**Tuning the bulk modulus of InAs (zinc blende) through the share of In replaced by Al**

The aim is to find the share of In replaced by Al at which the bulk modulus of InAs (zinc blende) reaches 57 GPa within 1 GPa. Each run uses PET-OMAD-S in UPET. Only the settings 0, 25, 50, 75 and 100 % are available for calculation.

Run 1 is at 50 % and gives 60 GPa. The value is too high. The direction is not yet known, so a further run is made at 100 %. It yields 68 GPa. Drawing a straight line through the last two runs gives about 31 %. At 25 %, the nearest available setting, the result is 57 GPa. This is within the tolerance. The search is complete.